# InSe (single layer): the strain along the line at right angles to a shortest lattice vector under uniaxial stress required for a specified electron affinity

Calculations with PBE0@PBE in GPAW were used to establish the strain along the line at right angles to a shortest lattice vector under uniaxial stress at which InSe (single layer) attained an electron affinity of 4.054 eV, with a tolerance of 0.009 eV. All crystal structures had been relaxed with PBE before these calculations. The grid of settings comprised -1.2, 0, +1.2 and +2.4 % only.

Starting at 0 %, we obtained 3.994 eV. A second run was needed to determine the direction, because the value was too low. At -1.2 % it gave 3.939 eV. The straight line through the previous two runs crossed the target at about +1.3 %. At +1.2 %, the setting nearest to this, the value was 4.057 eV. With this result inside the tolerance, the search ended.